### Searching crystals that contain tin for a target formation energy

Among 10 crystals that contain tin, which one has a formation energy of -0.4317 eV/atom, within 0.1000 eV/atom? We calculate the formation energy one candidate at a time with r2SCAN+rVV10 in the unnamed code.

Each candidate's mean nearest-neighbour distance is already known from earlier calculations, and the table below lists them:

| candidate | structure | mean nearest-neighbour distance (Å) |
|---|---|---|
| FeRu5Sn6 | C2/m | 2.66 |
| Cd4SiGeSn2O12 | R-3 | 1.94 |
| BaSnO2 | P4mm | 2.31 |
| Zr2GeSnO8 | I-4 | 1.92 |
| AgAuSn6Bi2 | C2 | 2.90 |
| Co3Mo3Si2Sn2 | Pm | 2.36 |
| Sn4SeS7 | P3m1 | 2.58 |
| SiSnS4 | P-4m2 | 2.29 |
| Sr2TiSnO6 | Fm-3m | 2.13 |
| TiSi3Sn2O12 | P2 | 1.68 |

What guides the choice is a trend in earlier results for crystals that contain tin: where the mean nearest-neighbour distance is larger, the formation energy is mostly higher too.

1. Our first pick is AgAuSn6Bi2. It comes out at 0.0765 eV/atom.
2. We're above the target, so we pick FeRu5Sn6, whose mean nearest-neighbour distance of 2.66 Å is smaller. That gives -0.0695 eV/atom.
3. A straight line through the last two results puts the target at a mean nearest-neighbour distance of about 2.06 Å. Among the candidates left, Sr2TiSnO6 comes nearest with 2.13 Å, and it gives -3.0340 eV/atom.
4. Following a straight line through the last two results lands at a mean nearest-neighbour distance near 2.60 Å. Sn4SeS7, at 2.58 Å, is the nearest remaining match, and it gives -0.5765 eV/atom.

Let me sum up where we are. The rule behind the search, together with the results in hand, narrows the mean nearest-neighbour distance of the crystal we need to the range from 2.58 Å to 2.66 Å. None of the remaining untried candidates sits inside it, so the search stops here. The closest value we saw was -0.5765 eV/atom, and it belongs to Sn4SeS7.